# Screening crystals that contain antimony by Debye temperature

I looked for one of 12 crystals that contain antimony with a Debye temperature of 315.84 K within 5.00 K, calculating the candidates one by one with PBE in VASP.

The candidates' volumes per atom, from calculations done earlier, are set out in this table:

\begin{tabular}{lr}
\hline
candidate & volume per atom (Å³) \\
\hline
WMoSb2 (P-6m2) & 20.0 \\
Ta3Sb (Pm-3n) & 18.6 \\
Al2GaInSb4 (I-42m) & 31.6 \\
GaIn2Sb3 (I-4m2) & 34.3 \\
In3Sb2P (I-4m2) & 32.9 \\
VFeSb (half-Heusler) & 16.2 \\
KMgSb (P4/nmm) & 32.6 \\
CsSbH2O4 (P2\_1) & 18.6 \\
Mg3Sb2 (P-3m1) & 26.6 \\
LaSb (rock salt) & 35.1 \\
Ga4SbAsP2 (R3m) & 23.8 \\
AlGa2SbAs2 (P3m1) & 25.8 \\
\hline
\end{tabular}

Earlier results for crystals that contain antimony show that those with a larger volume per atom mostly have a lower Debye temperature, and I used that to guide the choice. I started with Mg3Sb2, which came out at 228.72 K. Since the result is below the target, I picked VFeSb, whose volume per atom is smaller, at 16.2 Å³. It came out at 366.19 K. A linear estimate based on the last two runs points to a volume per atom of about 20.0 Å³, so I took WMoSb2, whose volume per atom of 20.0 Å³ is the nearest remaining. It gave 316.85 K. This crystal fits the target, so no further candidates needed checking.